Search over share of S replaced by Se for Cu2HgSiS4 (I-42m): the lattice parameter c should come to 10.477 Å within 0.030 Å. Calculations: PBEsol, the unnamed code. Runs are limited to 0, 25, 50, 75 and 100 %.

At 25 % the calculation gives 10.387 Å.

Too low. One run does not show which way to go, so a second run is made at 50 %: 10.542 Å.

The target of 10.477 Å falls between the results of two adjacent settings, 25 % and 50 %. Both miss the tolerance, so the search stops without a match. The best available is 50 % at 10.542 Å. A linear estimate places the target at about 40 %.